Which of 15 crystals that contain arsenic has a maximum zone-centre phonon frequency without LO shift of 349 cm⁻¹, within 10 cm⁻¹? Candidates are calculated one at a time with PET-OMat-S in UPET 0.3.1.

Earlier calculations give the bulk modulus of each candidate:

| candidate | structure | bulk modulus (GPa) |
|---|---|---|
| Ca2AlCd2As | P-6 | 45 |
| GaIn2As2N | P3m1 | 63 |
| AlB3As2P2 | R3m | 107 |
| Sr2AgPtAs2 | P-6m2 | 59 |
| Al2AsP | Pm | 74 |
| Al7As2P3N2 | Imm2 | 94 |
| AlGa5As3P3 | Pmm2 | 68 |
| AlCo2Ag2As | P3m1 | 91 |
| Al2In4Sb3As3 | Cm | 45 |
| In6AsN5 | P31m | 101 |
| AlIn5As3P3 | P3m1 | 56 |
| Al4BSb2As3 | R3m | 60 |
| AlGa5As5P | Pm | 64 |
| Ga6SbAs5 | Cm | 54 |
| Ga2AsN | P-4m2 | 89 |

Within crystals that contain arsenic, candidates with a higher bulk modulus have mostly shown a higher maximum zone-centre phonon frequency without LO shift in earlier results, which directs the selection.

The search starts with Al4BSb2As3, whose maximum zone-centre phonon frequency without LO shift comes out as 593 cm⁻¹. Next, with a lower bulk modulus: Ca2AlCd2As (45 GPa), giving 261 cm⁻¹. Since the value is too low, the next candidate is AlIn5As3P3, whose bulk modulus is higher (56 GPa). Result: 345 cm⁻¹. The search stops here, since this crystal matches 349 cm⁻¹.